## Films that contain antimony: screening by ionisation energy

The aim is to find, among 11 films that contain antimony, one with an ionisation energy of 4.899 eV (tolerance 0.030 eV). Candidates are calculated one by one using PBEsol in SIESTA. Values of band gap from earlier calculations are listed for every candidate below.

| candidate | crystal structure | film | band gap (eV) |
|---|---|---|---|
| AlIn4SbP4(100) | I-4 | 14.0 Å | 0.911 |
| CaZn2Sb2(11-20) | P-3m1 | 4.4 Å | 1.467 |
| AlGa4SbAs4(010) | Cm | 4.1 Å | 1.568 |
| InSb(11-20) | wurtzite | 4.7 Å | 1.396 |
| AlSb(11-20) | – | 11 Å, Sb at the surface | 1.125 |
| CdSb(001) | Pbca | 8.7 Å | 0.633 |
| AlGaSbP(11-20) | P3m1 | 8.2 Å | 1.210 |
| Ga3InSbAs3(010) | Cm | 6.3 Å | 0.199 |
| KMgSb(10-10) | P6_3mc | 4.2 Å | 0.990 |
| Al5Sb3P2(11-20) | – | 11 Å, P at the surface | 1.316 |
| Al3Ga2SbAs4(11-20) | R3m | 4.1 Å | 1.687 |

The choice was guided by earlier results for films that contain antimony: where the band gap is larger, the ionisation energy is mostly higher as well. Starting with CdSb(001), the calculated ionisation energy is 4.458 eV. As the result falls short of the target, the next candidate has a larger band gap. AlIn4SbP4(100) (0.911 eV) yields 4.467 eV. Too low. Moving to a larger band gap, the search takes AlGaSbP(11-20), at 1.210 eV, which returns 4.961 eV. Taking the last two results as points on a straight line places the target at a band gap near 1.172 eV. With 1.125 eV, AlSb(11-20) is the nearest remaining candidate. It gives 4.889 eV. This crystal meets the target within the tolerance, and the search finished after four runs.